Which of the crystals of space group Pmn2_1 that contain oxygen meets a target mean nearest-neighbour distance?

This study searches 13 crystals of space group Pmn2_1 that contain oxygen for a mean nearest-neighbour distance of 1.8168 Å within 0.0100 Å. Each candidate is evaluated in turn with MACE-MPA-0+D3(BJ) as implemented in MACE.

The candidates and their known values of the mean atomic mass are given in the following table.

```
candidate  mean atomic mass (u)
ZnBi2O6                      64
TiGeO4                       31
HfSiO4                       45
SiGeO4                       27
ZrTiO4                       34
CdSeO4                       43
SiPbO4                       50
Li3AsO4                      20
Li3PO4                       14
ZrGeO4                       38
GeSnO4                       43
NbAsO4                       39
Bi2IClO2                    102
```

The choice of candidates is guided by the observation, from earlier results for crystals of space group Pmn2_1 that contain oxygen, that a higher mean atomic mass tends to coincide with a larger mean nearest-neighbour distance. The first candidate, GeSnO4, gives a mean nearest-neighbour distance of 1.9524 Å. As this exceeds the target, a crystal with a lower mean atomic mass is chosen next: SiGeO4, with 27 u, which gives 1.8223 Å. This crystal therefore meets the criterion of 1.8168 Å, and the search concludes after two runs.